Among 8 crystals that contain potassium, we look for an effective electron mass of 0.251 mₑ within 0.005 mₑ, calculating one candidate after another with LDA in ABINIT. Structures used here come from earlier relaxations with PBEsol.

Below is the band gap of each candidate, as obtained in earlier calculations.

| candidate | structure | band gap (eV) |
|---|---|---|
| KAg2PS4 | I-42m | 1.1 |
| KInTe2 | I4/mcm | 0.8 |
| KBaNbPbO6 | F-43m | 1.4 |
| K2TaAsO6 | Fm-3m | 1.9 |
| RbKIBr | P4/mmm | 3.8 |
| K2TaSbO6 | Fm-3m | 2.5 |
| K4ZnAsP | R3m | 0.7 |
| K2TaPO6 | Fm-3m | 2.8 |

Earlier results for crystals that contain potassium show that those with a larger band gap mostly have a larger effective electron mass. This guides the choice of candidates. Starting with K2TaPO6, we obtain 0.713 mₑ. Too high. The next choice is K4ZnAsP, whose band gap of 0.7 eV is smaller, and its result is 0.240 mₑ. A straight line through the last two results puts the target at a band gap of about 0.7 eV. Of the remaining candidates, KInTe2 comes nearest (0.8 eV), and it gives 0.252 mₑ. This crystal falls within the tolerance and is therefore the match. The search took three runs.